I looked among 12 crystals that contain nitrogen for a band gap of 4.20 eV, within 0.10 eV. The band gap was calculated for one candidate after another, with PBEsol in Quantum ESPRESSO 7.5. The crystal structures come from an earlier relaxation with LDA.

I already had the mean atomic mass for each candidate, as given below.

| candidate | structure | mean atomic mass (u) |
|---|---|---|
| MgSiN2 | Pna2_1 | 20.10 |
| InAlN2 | R-3m | 42.45 |
| Zr2Hf2C3N | R3m | 73.68 |
| ScAlGaN3 | Imm2 | 30.61 |
| Y3AlN4 | R-3m | 43.72 |
| ScInN2 | C2/m | 46.95 |
| HfTi2N2O | I4mm | 53.04 |
| YScAlN3 | Imm2 | 33.81 |
| Nb8C3N3 | C222 | 58.66 |
| WMoN2 | Pnnm | 76.95 |
| MoN | P6_3/mmc | 54.98 |
| Si2GeN4 | R3m | 26.40 |

For crystals that contain nitrogen, earlier results indicate that a higher mean atomic mass mostly goes with a smaller value of band gap, and I chose the candidates with this in mind.

A first run for ScAlGaN3 gives 1.60 eV. That is too low, so I turned next to a crystal with a lower mean atomic mass: MgSiN2, whose mean atomic mass is 20.10 u. It gives 4.25 eV. I therefore take this crystal as the answer to the search, after two runs in total.